The aim is to find the pressure for which ZrWN2 (P4/mmm) has a Fermi velocity of 6.39 ×10⁵ m/s, with a tolerance of 0.01 ×10⁵ m/s. Each run is a calculation with PBE in PySCF 2.15.1. All crystal structures were first relaxed with PBEsol, and the calculations were then done on those structures. Keep in mind that runs exist for 0, 1.5, 3 and 4.5 GPa only.

A first calculation at 0 GPa yields 6.28 ×10⁵ m/s. The first run was made at an extreme setting, and the result was below the target. Only one side of the range is left to try. With 3 GPa the value is 6.35 ×10⁵ m/s.

From a linear estimate based on the last two runs, the target should lie at about 4.7 GPa. Running at 4.5 GPa, the closest available setting, gives 6.39 ×10⁵ m/s. Since this is within the tolerance, the search is complete.

All runs mentioned above appear in the table below, listed in the order in which they were made.

```
pressure (GPa)  mean Fermi velocity (×10⁵ m/s)
0                                         6.28
3                                         6.35
4.5                                       6.39
```